The density of BaSn2PbO6 (P4/mmm) is calculated at several values of strain along [110] under uniaxial stress with PBE in SIESTA 5.4.2, until it reaches 7.79 g/cm³ to within 0.01 g/cm³. Results can only be obtained for -3, -2, -1 and 0 %.

A first run at 0 % yields 7.67 g/cm³. At this stage the result is too low. It is known that stretching a crystal usually lowers its density, so the search moved to −2 %, which gave 7.75 g/cm³.

A linear estimate from the last two runs puts the target at roughly −3.0 %. The closest setting available is −3 %, and it gives 7.79 g/cm³. The result is within the tolerance, and no further runs are needed.